We calculate the density of AlRh (CsCl type) with PBEsol in the unnamed code at several values of the pressure until it equals 8.387 g/cm³ within 0.010 g/cm³. The available settings are 0, 1.5, 3, 4.5 and 6 GPa, and no others.

At 0 GPa: 8.219 g/cm³. So far the value is too low, and pressure raises the density. This points to 1.5 GPa, giving 8.275 g/cm³. A straight line through the last two runs reaches the target near 4.5 GPa. The nearest available setting, 4.5 GPa, gives 8.386 g/cm³. The target of 8.387 g/cm³ is met within the tolerance, and the search stops here.